Using CP2K with LDA, the elastic constant C13 is calculated for one candidate at a time, to find which of 13 crystals of space group P-3m1 that contain sulfur has a value of 15.90 GPa, within 1.00 GPa.

Earlier calculations give the formation energy for every candidate, as shown in the following table.

| candidate | formation energy (eV/atom) |
|---|---|
| SnSeS | -0.40 |
| ZrSeS | -1.58 |
| GeSeS | -0.25 |
| ZrTiS4 | -1.63 |
| Al2SeS | -0.84 |
| Al2Ge2S5 | -0.79 |
| ZnPb2Te2S | -0.36 |
| CdPb2Te2S | -0.40 |
| Ga2SeS | -0.66 |
| ZrTiSe2S2 | -1.47 |
| In2Se2S | -0.53 |
| SnPb2Te2S | -0.39 |
| In2SeS | -0.56 |

Among crystals of space group P-3m1 that contain sulfur, a higher formation energy has mostly been found together with a higher elastic constant C13 in earlier results, so this helped decide which candidate to try next.

For the first candidate, ZrSeS, the calculated elastic constant C13 is 10.82 GPa.

The value is too low. The next choice is therefore ZrTiSe2S2, which has a higher formation energy of -1.47 eV/atom, and its result is 11.83 GPa.

The result lies below the target, so Al2SeS is tried next, as its formation energy is higher (-0.84 eV/atom). It gives 10.72 GPa.

Here the rule of thumb fails, because the result for Al2SeS moved away from the target. The formation energy alone does not decide the outcome, so the search continues. Since the result is below the target, a crystal with a higher formation energy is chosen next. This is Ga2SeS, whose formation energy is -0.66 eV/atom, and it gives 11.26 GPa.

Since the result is below the target, a crystal with a higher formation energy is chosen next. This is In2SeS, whose formation energy is -0.56 eV/atom, and it gives 15.38 GPa.

This matches the target of 15.90 GPa within the tolerance, so the search among the crystals ends here.